Selection from crystals of two elements by mean nearest-neighbour distance

Among 12 crystals of two elements, a crystal with a mean nearest-neighbour distance of 2.8894 Å within 0.0300 Å is sought. The candidates are calculated one after another with optB86b-vdW in VASP.

For all candidates the mean atomic mass is available beforehand, as given below.

| candidate | structure | mean atomic mass (u) |
|---|---|---|
| Al7In | P4/mmm | 38.0 |
| NiCu | P4/mmm | 61.1 |
| Ge7Pb | P3m1 | 89.5 |
| Si5Sn3 | Pm | 62.1 |
| Ag3Sb | P-3m1 | 111.3 |
| ZnNi | CsCl type | 62.0 |
| Mg3Bi2 | P-3m1 | 98.2 |
| Nb2C | CdI2 type | 65.9 |
| BAs | wurtzite | 42.9 |
| Al2Ni | antifluorite | 37.6 |
| InS | rock salt | 73.4 |
| CdCo | WC type | 85.7 |

For crystals of two elements, it is known from earlier results that the mean nearest-neighbour distance is mostly larger where the mean atomic mass is higher. This relation served as a guide in the search.

1. The first crystal examined is Nb2C, and its mean nearest-neighbour distance is 2.2038 Å.
2. This result is too low, so a crystal with a higher mean atomic mass is taken next: Ag3Sb, with a mean atomic mass of 111.3 u. It gives 2.9008 Å.

This crystal meets the target within the tolerance and is thus the one being looked for.